The aim is to find the strain along [0001] under uniaxial stress at which the density of CdSnSb2 (P3m1) reaches 5.495 g/cm³ within 0.005 g/cm³. Each run uses r2SCAN in VASP. Only the settings 0, +1, +2 and +3 % are available for calculation.

Run 1 is at +1 % and gives 5.558 g/cm³.

The search has so far given a value that is too high. We used the fact that stretching a crystal usually lowers its density to choose the next setting. That setting is +3 %. The result is 5.493 g/cm³. The target is met within the tolerance. The search ends with this run.